**Which pressure brings RbC8 (Fddd) to the target lattice parameter c?**

At which pressure does the lattice parameter c of RbC8 (Fddd) come to 19.40 Å, within 0.20 Å? We answer this with PBE calculations in VASP. The workflow supports runs at 0, 4, 8 and 16 GPa and at no other settings.

At 0 GPa, the first run gives 22.96 Å. The value so far is too high. Since pressure usually shortens the lattice parameters, the next setting to try is 4 GPa, which gave 21.46 Å.

A straight line through the last two runs reaches the target at about 9.5 GPa. The nearest available setting is 8 GPa, which gives 20.61 Å. Drawing a straight line through the last two results puts the target at about 13.7 GPa. We run at 16 GPa, the closest setting available, and get 19.47 Å. That falls within the tolerance, which finishes the search after four runs.